We search for the biaxial strain in the (0001) plane that brings the band gap of SiC (P6_3mc) to 2.76 eV ± 0.02 eV, using HSE06@PBE in GPAW 26.7.0. The geometries come from a prior relaxation with PBE. The accessible settings are limited to 0, +1.5, +3 and +4.5 %.

The search begins at 0 %, with a result of 3.18 eV. Since the first run, at the extreme setting, came out too high, the search can only move in one direction. +3 % comes next and gives 2.93 eV. A straight line through the two latest results crosses the target at roughly +5.0 %. With +4.5 % as the nearest available setting, the run gives 2.75 eV. This meets the target within the tolerance, which ends the search.